The aim here is to find the strain along [111] under uniaxial stress at which the volume per atom of TiN (rock salt) reaches 9.542 Å³ within 0.007 Å³, using SevenNet-l3i5 calculations in SevenNet. Runs are available at -2, -1, 0, +1 and +2 % and at no other settings, which means the setting in question can only be one of these.

Starting at 0 %, the calculation gives 9.602 Å³. It is known that stretching a crystal usually gives it more volume. With the current value too high, this pointed the search toward −2 %, and the run there gave 9.529 Å³. Because the target lies between the values found at −2 % and 0 %, the next setting is −1 %, where the result is 9.565 Å³. The settings −2 % and −1 % sit next to each other and their results enclose 9.542 Å³, but both fall outside the tolerance. Of the two, −2 % comes closest, at 9.529 Å³. A straight line drawn between the results meets the target at roughly −1.6 %.